Matching a wanted surface energy across films with (0001) faces

Among 10 films with (0001) faces, one with a surface energy of 2.238 J/m² within 0.090 J/m² is sought. PET-OMat-S+D3(BJ) calculations in UPET, one candidate at a time.

Below are the mean nearest-neighbour distances of all candidates, as calculated earlier.

```
candidate       crystal structure    film  mean nearest-neighbour distance (Å)
LaCl3(0001)                P6_3/m   4.4 Å                               2.7965
Si3N4(0001)                P6_3/m   5.8 Å                               1.6651
Sc2O3(0001)                 P-3m1  11.1 Å                               2.1135
B6As(0001)                   R-3m   7.9 Å                               1.7449
Gd2O3(0001)                 P-3m1  17.5 Å                               2.3136
CaMg2Bi2(0001)              P-3m1  22.8 Å                               2.9572
Al2O3(0001)                  R-3c   4.4 Å                               1.7456
Rh2O3(0001)                  R-3c   4.7 Å                               1.9337
Lu2O3(0001)                 P-3m1  17.3 Å                               2.2086
Ge3N4(0001)                P6_3/m   7.7 Å                               1.8055
```

Among films with (0001) faces, those with a larger mean nearest-neighbour distance have mostly had a lower surface energy in earlier results, which guides the search.

CaMg2Bi2(0001) first. Its surface energy comes out as 0.703 J/m². Since the target is undershot, the next candidate is Gd2O3(0001), whose mean nearest-neighbour distance is smaller at 2.3136 Å, and it returns 1.067 J/m². Since the result falls short, the next pick has a smaller mean nearest-neighbour distance: Ge3N4(0001) at 1.8055 Å, yielding 2.259 J/m². Match found after three runs: this crystal meets 2.238 J/m² within tolerance.